Among crystals of space group Imm2, a crystal with a given minimum direct gap

One at a time, 10 crystals of space group Imm2 are calculated with MS2 in GPAW 26.7.0 until one shows a minimum direct gap of 1.454 eV, within 0.080 eV. All structures had first been relaxed with r2SCAN. The table below lists the mean atomic mass, already known, for each candidate.

\begin{tabular}{lr}
\hline
candidate & mean atomic mass (u) \\
\hline
Al2GaAs3 & 58.08 \\
AlGa2As3 & 65.20 \\
TiSi2GeO8 & 25.39 \\
AlGaInP3 & 50.74 \\
ZrSi2GeO8 & 29.00 \\
HfTiPb2O6 & 73.68 \\
Si2GeSnO8 & 31.29 \\
Ga5As4P & 67.93 \\
SiGe & 50.36 \\
AlGaInAs3 & 72.72 \\
\hline
\end{tabular}

Among crystals of space group Imm2, a higher mean atomic mass has mostly gone with a smaller minimum direct gap in earlier results, and this guides the search. For TiSi2GeO8, the first candidate, the result is 2.291 eV. With the result above the target, SiGe is chosen for its higher mean atomic mass of 50.36 u. It gives 1.485 eV. Since this is within the tolerance of the target value, this crystal is the one that was looked for, found after two runs.